## Selection by minimum direct gap among films with (010) faces that contain sulfur

This section searches 10 films with (010) faces that contain sulfur for one whose minimum direct gap is 2.50 eV, within 0.07 eV. Each candidate is calculated separately with PBEsol in VASP 6.6.1.

Earlier calculations give the following values of mean nearest-neighbour distance for the candidates.

```json
[
  {"candidate": "Sn2TeS(010)", "crystal structure": "Cm", "film": "6.4 Å", "mean nearest-neighbour distance (Å)": 2.679},
  {"candidate": "Bi3SbTe3S3(010)", "crystal structure": "Cm", "film": "4.2 Å", "mean nearest-neighbour distance (Å)": 2.602},
  {"candidate": "Pb2TeS(010)", "crystal structure": "C2/m", "film": "17.6 Å", "mean nearest-neighbour distance (Å)": 2.864},
  {"candidate": "Zn4SeS3(010)", "crystal structure": "Cm", "film": "7.7 Å", "mean nearest-neighbour distance (Å)": 2.283},
  {"candidate": "Zn5TeSeS3(010)", "crystal structure": "Imm2", "film": "7.9 Å", "mean nearest-neighbour distance (Å)": 2.334},
  {"candidate": "Na2SO4(010)", "crystal structure": "Fddd", "film": "4.9 Å", "mean nearest-neighbour distance (Å)": 1.730},
  {"candidate": "ZrTiS4(010)", "crystal structure": "P2_1/m", "film": "7.3 Å", "mean nearest-neighbour distance (Å)": 2.316},
  {"candidate": "BiSI(010)", "crystal structure": "Pnma", "film": "8.3 Å", "mean nearest-neighbour distance (Å)": 2.688},
  {"candidate": "MgCd3S4(010)", "crystal structure": "P2_1/m", "film": "3.8 Å", "mean nearest-neighbour distance (Å)": 2.447},
  {"candidate": "Cd4TeSeS2(010)", "crystal structure": "Cm", "film": "4.3 Å", "mean nearest-neighbour distance (Å)": 2.504}
]
```

Previous results for films with (010) faces that contain sulfur show mean nearest-neighbour distance and minimum direct gap varying in opposite directions in most cases, those with a larger mean nearest-neighbour distance having a smaller minimum direct gap. This was used to direct the search.

1. The first candidate is Cd4TeSeS2(010), with a calculated minimum direct gap of 2.28 eV.
2. Since the result is too low, MgCd3S4(010) is chosen next for its smaller mean nearest-neighbour distance of 2.447 Å. Its calculated value is 1.22 eV.
3. The result for MgCd3S4(010) moved away from the target, contrary to the rule of thumb, so the mean nearest-neighbour distance does not alone determine the outcome. The search continues. Since the result is too low, Zn4SeS3(010) is chosen next for its smaller mean nearest-neighbour distance of 2.283 Å. Its calculated value is 2.55 eV.

Its value lies within the tolerance, and it is thus the crystal sought.